Which of 13 crystals of space group Immm that contain boron has a formation energy of −0.83 eV/atom, within 0.03 eV/atom? The formation energy is calculated with MACE-MPA-0 in MACE, one candidate at a time. For each candidate, the table lists the mean nearest-neighbour distance obtained in earlier calculations.

| candidate | mean nearest-neighbour distance (Å) |
|---|---|
| Co2MoB4 | 1.93 |
| YScB4 | 2.10 |
| Mn3B4 | 1.90 |
| ZrVB4 | 1.99 |
| MoB4 | 1.90 |
| CoW2B2 | 2.10 |
| V3B4 | 1.96 |
| ReB4 | 1.89 |
| WB4 | 1.90 |
| Fe2MoB4 | 1.94 |
| CrMoB4 | 1.94 |
| LuTiB4 | 2.02 |
| VCrB4 | 1.90 |

For crystals of space group Immm that contain boron, earlier results suggest that a larger mean nearest-neighbour distance usually comes with a lower formation energy, so the choice follows that trend.

For Co2MoB4, chosen first, the result is −0.41 eV/atom. The value is too high. Moving to a larger mean nearest-neighbour distance, we calculate LuTiB4, whose mean nearest-neighbour distance is 2.02 Å, and obtain −0.80 eV/atom. Its result lies within the tolerance, so this is the crystal that was looked for.